To find the strain along [001] under uniaxial stress that brings the band gap of Al4SbAsP2 (Pmm2) to 0.631 eV (within 0.010 eV), I ran a series of r2SCAN calculations in GPAW. Before these calculations, the geometries had already been relaxed with PBEsol. Keep in mind that I can only compute at -1.5, 0, +1.5 and +3 %.

First I tried 0 %. That gives 0.825 eV. The value is above the target, and with a single point I can't tell the direction, so I tried -1.5 % next, which gives 0.928 eV.

A linear estimate from the last two runs gives roughly +2.8 %, so the next run was at +3 %, the closest I can do, with 0.629 eV. That falls inside the tolerance, and the search took three runs in total.